**Progress report: biaxial strain in the (100) plane and the density of Na2Zn2O3 (P2_1/c)**

This part concerns Na2Zn2O3 (P2_1/c). Using PBEsol calculations in SIESTA 5.4.2, I search for the biaxial strain in the (100) plane at which its density is 4.287 g/cm³, give or take 0.009 g/cm³. I have set up calculations at -3.6, -2.4, -1.2 and 0 % only. Settings between these values are not possible.

At 0 % I get 4.167 g/cm³. The value so far was too low. Since stretching a crystal usually lowers its density, I moved to -1.2 %, on the side this points to, and obtained 4.227 g/cm³. Fitting a line to the last two runs puts the target at about -2.4 %, so I went to -2.4 % as the nearest setting. It gives 4.286 g/cm³. This result lies within the tolerance, and I ended the search at this point.